Surface energy among films with (10-10) faces

The search looked for a surface energy of 2.47 J/m², within 0.05 J/m², among 14 films with (10-10) faces. Each candidate was calculated in turn in MACE 0.3.16 at the MACE-MPA-0+D3(BJ) level. Earlier calculations had given the mean nearest-neighbour distance for each candidate, listed in the table below.

```json
[
  {"candidate": "MgS(10-10)", "crystal structure": "P6_3mc", "film": "10.5 Å", "mean nearest-neighbour distance (Å)": 2.3718},
  {"candidate": "GaInO3(10-10)", "crystal structure": "P6_3/mmc", "film": "8.6 Å", "mean nearest-neighbour distance (Å)": 1.9818},
  {"candidate": "Al3GaIn2N6(10-10)", "crystal structure": "P31m", "film": "14.8 Å", "mean nearest-neighbour distance (Å)": 1.9185},
  {"candidate": "Mg5ZnO6(10-10)", "crystal structure": "P31m", "film": "5.0 Å", "mean nearest-neighbour distance (Å)": 1.9382},
  {"candidate": "Sc2GaInO6(10-10)", "crystal structure": "P-3m1", "film": "5.8 Å", "mean nearest-neighbour distance (Å)": 2.0111},
  {"candidate": "AlInO3(10-10)", "crystal structure": "P6_3/mmc", "film": "5.6 Å", "mean nearest-neighbour distance (Å)": 1.9034},
  {"candidate": "ZnO(10-10)", "crystal structure": "wurtzite", "film": "5.7 Å", "mean nearest-neighbour distance (Å)": 1.9044},
  {"candidate": "InN(10-10)", "crystal structure": "wurtzite", "film": "6.1 Å", "mean nearest-neighbour distance (Å)": 2.1074},
  {"candidate": "CdO(10-10)", "crystal structure": "wurtzite", "film": "12.6 Å", "mean nearest-neighbour distance (Å)": 2.1714},
  {"candidate": "InCuO2(10-10)", "crystal structure": "R-3m", "film": "4.8 Å", "mean nearest-neighbour distance (Å)": 1.9048},
  {"candidate": "Si3Ge6SnPb2(10-10)", "crystal structure": "P31m", "film": "12.4 Å", "mean nearest-neighbour distance (Å)": 2.4922},
  {"candidate": "AlN(10-10)", "crystal structure": "wurtzite", "film": "13.5 Å", "mean nearest-neighbour distance (Å)": 1.8565},
  {"candidate": "In6SbAs2P3(10-10)", "crystal structure": "P31m", "film": "19.2 Å", "mean nearest-neighbour distance (Å)": 2.5821},
  {"candidate": "Zn2CdSe3(10-10)", "crystal structure": "P6_3mc", "film": "3.5 Å", "mean nearest-neighbour distance (Å)": 2.4351}
]
```

In earlier results for films with (10-10) faces, those with a larger mean nearest-neighbour distance tended to have a lower surface energy. Candidates were chosen with this in mind. For the first candidate, Al3GaIn2N6(10-10), the result was 1.82 J/m². A candidate with a smaller mean nearest-neighbour distance was needed because the result was too low. AlN(10-10), with 1.8565 Å, gave 2.49 J/m². This was the crystal sought, and the search ended after two runs.